The target is a band gap of 4.53 eV, with a tolerance of 0.20 eV, and the candidates are 12 crystals that contain yttrium. Their band gap is calculated one by one with MS2 in GPAW 26.7.0. All structures entering these calculations had previously been relaxed with r2SCAN. The mean atomic mass of every candidate is already known and is listed in the following table.

<table>
<tr><th>candidate</th><th>structure</th><th>mean atomic mass (u)</th></tr>
<tr><td>YAlO3</td><td>R32</td><td>32.8</td></tr>
<tr><td>YScNb2O8</td><td>P2</td><td>37.3</td></tr>
<tr><td>YTlAu2</td><td>Heusler</td><td>171.8</td></tr>
<tr><td>Y2Mg3Cd5</td><td>Amm2</td><td>81.3</td></tr>
<tr><td>LaYSc2O6</td><td>P-3m1</td><td>41.4</td></tr>
<tr><td>Na3YBr6</td><td>Fm-3m</td><td>63.7</td></tr>
<tr><td>Cs2Y2Hg2Se5S</td><td>Amm2</td><td>106.0</td></tr>
<tr><td>YTaGa3Ag3</td><td>P-4m2</td><td>100.3</td></tr>
<tr><td>Y3InN4</td><td>C2/m</td><td>54.7</td></tr>
<tr><td>Y2ScInN4</td><td>P4mm</td><td>49.2</td></tr>
<tr><td>YScTa2O8</td><td>P2</td><td>52.0</td></tr>
<tr><td>YTaO4</td><td>P-4m2</td><td>55.6</td></tr>
</table>

The choice was guided by a trend seen in earlier results for crystals that contain yttrium, namely that a higher mean atomic mass mostly comes with a smaller band gap.

The first calculation is made for YScNb2O8 and gives 3.92 eV.

This is too low, so a crystal with a lower mean atomic mass is tried next: YAlO3, whose mean atomic mass is 32.8 u. It gives 4.53 eV.

This value meets the target within the tolerance, so this crystal is the one being looked for.